Goal: find the biaxial strain in the (001) plane at which InCu7O4 (C2/m) has a band gap of 0.45 eV, within 0.01 eV. We use r2SCAN calculations in the unnamed plane-wave code. The data set covers -3, -2, -1 and 0 % and no other settings.

Run 1 is at 0 %. The result is 0.51 eV.

The first result, from an end setting, was too high. Settings on one side are all that is left. We try −1 % next. The result is 0.46 eV. This is within the tolerance. The search ends here.